### Minimum direct gap among crystals that contain aluminium

To find which of 12 crystals that contain aluminium came to a minimum direct gap of 0.743 eV, within 0.100 eV, candidates were calculated singly in VASP with RPBE.

Values of volume per atom from earlier calculations were available for all candidates and are given below.

```
candidate   structure  volume per atom (Å³)
ScAlN2         P4/nmm                 10.37
Al5InAs6         P31m                 24.98
ScAl2GaO6       I-42m                  9.88
AlInAs2           R3m                 27.14
LaAl2BiO6         R32                 11.38
HfAl2PbO6      P4/mmm                 10.64
BaTiAl2O6       I-42m                 11.37
AlBiO3       P6_3/mmc                 13.43
Al3As2P         I-4m2                 23.07
Al2O3             R3m                  9.48
Al2O3             R-3                  9.40
Al2GaInSb4      P-4m2                 32.57
```

Among crystals that contain aluminium, a larger volume per atom had mostly gone with a smaller minimum direct gap in earlier results. The choice was guided by this.

First, ScAlN2 was taken, giving a minimum direct gap of 0.361 eV.

Too low. The search moved to a smaller volume per atom and chose Al2O3 (R-3), at 9.40 Å³, which gave 5.581 eV.

Since the value exceeded the target, the next candidate was ScAl2GaO6, with a larger volume per atom of 9.88 Å³. Its result was 2.129 eV.

After three runs, the search ended without a match. The results so far and the rule that guided the search placed the volume per atom of the wanted crystal between 9.88 Å³ and 10.37 Å³, but none of the untried candidates fell in that range. The closest result was that of ScAlN2, at 0.361 eV.